Calculations with WC in GPAW 26.7.0 are run on 8 crystals that contain indium in turn. The aim is a transverse speed of sound of 2.208 km/s. The tolerance is 0.020 km/s. For all candidates, the mean atomic mass is known in advance. It is listed in the following table.

| candidate | structure | mean atomic mass (u) |
|---|---|---|
| In2AsP | P-4m2 | 83.9 |
| TiInAu | half-Heusler | 119.9 |
| HfInAu | half-Heusler | 163.4 |
| InAlSb2 | P-4m2 | 96.3 |
| AlInAs2 | P-4m2 | 72.9 |
| InP | zinc blende | 72.9 |
| InN | rock salt | 64.4 |
| InAs | zinc blende | 94.9 |

For crystals that contain indium, earlier results show a trend. Where the mean atomic mass is higher, the transverse speed of sound is mostly lower. The choice of candidates follows this trend.

The search begins with TiInAu, which gives a transverse speed of sound of 2.164 km/s. The result lies below the target. The search moves to a lower mean atomic mass. The next candidate is InAlSb2, with 96.3 u. It yields 2.207 km/s. This crystal is the one that was looked for. The search ends here.